Finding the pressure that gives GeS (rock salt) the wanted mean nearest-neighbour distance

For GeS (rock salt), the mean nearest-neighbour distance is to be brought to 2.6083 Å, within 0.0040 Å, by varying the pressure. Calculations with MS2 in GPAW supply the values. Calculations are available only at 0, 2.5, 5 and 7.5 GPa.

Starting at 0 GPa, the calculation returns 2.6899 Å. The value so far is too high. Since pressure usually brings the atoms closer together, the next setting is 5 GPa. It gives 2.6333 Å. A straight line through the last two runs reaches the target at about 7.2 GPa. The nearest available setting is 7.5 GPa, which gives 2.6098 Å. The target was 2.6083 Å. This result is within the tolerance, so no further run is needed.